# Searching crystals of four elements for a chosen band gap

The search covers 13 crystals of four elements, looking for one with a band gap of 0.786 eV, within 0.050 eV. Each candidate is calculated separately with HSE06@PBE in GPAW 26.7.0. The atomic positions and cell shapes were taken from r2SCAN+D3(BJ) relaxations done beforehand.

The mean atomic masses of all candidates are known from the start:

| candidate | mean atomic mass (u) |
|---|---|
| Hf2SnSe4S2 (Cm) | 95 |
| Ga2In6Te3Se5 (Pm) | 100 |
| WMoSe3S (Pm) | 91 |
| K2CdBr2F2 (P4/mmm) | 55 |
| Ga8Te4Se3S (P3m1) | 84 |
| W2Mo2SeS7 (P3m1) | 72 |
| Cd2AsPSe6 (R3) | 80 |
| BiSbTe2Se (Cm) | 133 |
| GaIn3Se3S (Cm) | 85 |
| In4Te2SeS (Cm) | 103 |
| AlB3PN3 (P3m1) | 17 |
| ZrHf2Se2S4 (C2/m) | 82 |
| HfPtSe2S2 (Pm) | 99 |

Earlier results for crystals of four elements show that those with a higher mean atomic mass mostly have a smaller band gap. This guides the choice of the next candidate.

For AlB3PN3, the first candidate, the result is 1.228 eV. The result lies above the target. We move to a crystal with a higher mean atomic mass, K2CdBr2F2 (55 u), and get 4.228 eV. The value for K2CdBr2F2 moves the wrong way, showing that more than mean atomic mass matters. The search carries on. Since the result is too high, the search turns to BiSbTe2Se, whose mean atomic mass is higher at 133 u. Its result is 0.536 eV. The value is below the target, so the next choice is In4Te2SeS, with a lower mean atomic mass of 103 u, and it gives 0.585 eV. That is too low, so the next candidate should have a lower mean atomic mass: HfPtSe2S2, at 99 u. It gives 1.163 eV. The value is above the target, so the next choice is Ga2In6Te3Se5, with a higher mean atomic mass of 100 u, and it gives 0.753 eV. The value lies within the tolerance, which makes this crystal the answer to the search.